### Searching nitrogen-doped crystals that contain sulfur for a given change in volume per atom

The task: find, among 8 nitrogen-doped crystals that contain sulfur, a crystal whose change in volume per atom is 2.03 % within 0.10 %. We run PET-MAD-S 1.6 in UPET, one candidate at a time.

For each candidate, the distance to the site's neighbours is already known from earlier calculations, as listed here.

| candidate | crystal structure | defect | mean distance to neighbours (Å) |
|---|---|---|---|
| ZnS | wurtzite | N-doped, cell of 36 atoms | 1.949 |
| Pb2SeS | Pmmn | N-doped, cell of 32 atoms | 2.841 |
| Ba2Ag2CS | P-6m2 | N-doped, cell of 24 atoms | 2.899 |
| NbS | NiAs type | N-doped, cell of 36 atoms | 2.277 |
| ZnCd3SeS3 | Pmm2 | N-doped, cell of 32 atoms | 2.106 |
| Sn4Se5S3 | Cm | N-doped, cell of 24 atoms | 2.137 |
| Zn6TeSe3S2 | P2 | N-doped, cell of 24 atoms | 1.978 |
| In2CS | P3m1 | N-doped, cell of 36 atoms | 2.251 |

The choice follows a trend seen for nitrogen-doped crystals that contain sulfur. Earlier results show that a larger distance to the site's neighbours mostly comes with a larger change in volume per atom.

The first calculation, for N-doped ZnCd3SeS3, gives a change in volume per atom of −2.71 %. Below the target, so a larger distance to the site's neighbours is next: N-doped Ba2Ag2CS with 2.899 Å. Result: 1.98 %. The search stops with this crystal, since it is the one we were looking for.